## Setting the volume per atom of TiGeO4 (Pmmm) by strain along [100] under uniaxial stress

The question is at which strain along [100] under uniaxial stress the volume per atom of TiGeO4 (Pmmm) reaches 9.81 Å³, within 0.01 Å³. I answered it with PET-MAD-S 1.6 calculations in UPET 0.3.1. Any run would have to use one of -2, -1, 0, +1 and +2 %.

Starting at -1 %, I got 9.85 Å³.

Right now the value is too high. Since stretching a crystal usually gives it more volume, I moved to -2 %. The value there is 9.81 Å³.

That result meets the target within the tolerance. No further runs are needed.